Which of 14 crystals that contain fluorine has a band gap of 0.86 eV, within 0.10 eV? We calculate the band gap for one candidate at a time, with PBE+D3(BJ) in VASP 6.6.1. From earlier calculations we already know the formation energy for each candidate:

\begin{tabular}{lrr}
\hline
candidate & structure & formation energy (eV/atom) \\
\hline
BiAsN2F2 & C2/c & -0.6038 \\
ZrF4 & Ccce & -3.6526 \\
ZnHgH3F & Amm2 & -0.2027 \\
ZnSnF6 & Pm & -2.2706 \\
KCuF2 & P4/mmm & -1.6086 \\
Ca2SnPbF8 & P4mm & -3.0212 \\
VOF3 & P2\_1/c & -2.5889 \\
SnAsF & P3m1 & -0.6809 \\
Sr2SnPbF8 & P4mm & -3.0999 \\
SnSbF & P-6m2 & -0.8056 \\
Na4SrSe2F2 & P4/mmm & -1.7680 \\
HgPbF6 & P4/mmm & -1.6257 \\
Ba2SnPbF8 & P4mm & -3.1245 \\
AlCuCl2F2 & P4mm & -1.7729 \\
\hline
\end{tabular}

In earlier results for crystals that contain fluorine, the band gap mostly falls as the formation energy rises, so a higher formation energy points to a smaller band gap. This guides our choice. We start with Ba2SnPbF8. Its band gap comes out as 3.44 eV. The result is above the target, so we move to a higher formation energy. The crystal KCuF2, at −1.6086 eV/atom, gives 0.00 eV. Draw a straight line through the last two results: it reaches the target at a formation energy of about −1.9876 eV/atom. Among those left, AlCuCl2F2 with −1.7729 eV/atom is nearest. Its result is 0.88 eV. This crystal meets the target within the tolerance, and the search ends after three runs.